Which biaxial strain in the (100) plane brings the in-plane stress of SiGe (C2/m) to 2.4 GPa, within 0.2 GPa, can be answered with PET-OMat-S calculations in UPET, and that is what was done here. Runs are only possible at -1.5, -0.75, +0.75 and +1.5 %, so the answer has to come from one of those settings.

At −0.75 %, the first result is −1.2 GPa. At this point the result is too low. We know that more stretching needs more tensile stress, so the search moves to +0.75 %, and that run gives 1.2 GPa.

Following a linear estimate based on the last two runs, the target lies near +1.50 %. The nearest available choice, +1.5 %, gives 2.4 GPa. That falls within the tolerance, so no further runs are needed.

All of the runs mentioned so far are collected below, in the order in which they were made.

| strain (%) | in-plane stress (GPa) |
|---|---|
| −0.75 | −1.2 |
| 0.75 | 1.2 |
| 1.5 | 2.4 |